### A search among crystals that contain calcium for a wanted value of elastic constant C12

The question is which of 9 crystals that contain calcium has an elastic constant C12 of 20.1 GPa, within 4.0 GPa. The elastic constant C12 was calculated for one candidate at a time, with PBE in SIESTA 5.4.2.

For each candidate, the formation energy from earlier calculations is as follows.

| candidate | formation energy (eV/atom) |
|---|---|
| Ca4Li2CdAg (R-3m) | -0.1880 |
| CaSc2CO2 (I4/mmm) | -2.0862 |
| CaHgGeSe3 (P-6) | -0.5705 |
| Ca4Li2CdHg (R-3m) | -0.2663 |
| CaMn2AsP (P3m1) | -0.6703 |
| Ca2AsH (P4/mmm) | -0.9836 |
| Ca2LiGe (F-43m) | -0.2155 |
| CaCuO2 (P4/mmm) | -1.8452 |
| CaAuAs (P6_3/mmc) | -0.8699 |

Among crystals that contain calcium, a higher formation energy has generally gone together with a lower elastic constant C12 in earlier results. The selection here is guided accordingly.

The first candidate is CaCuO2, with a calculated elastic constant C12 of 145.5 GPa.

That is too high, so the next candidate should have a higher formation energy: Ca4Li2CdAg, at -0.1880 eV/atom. It gave 17.7 GPa.

This crystal is accordingly the one that was being looked for, and no further candidates need to be examined.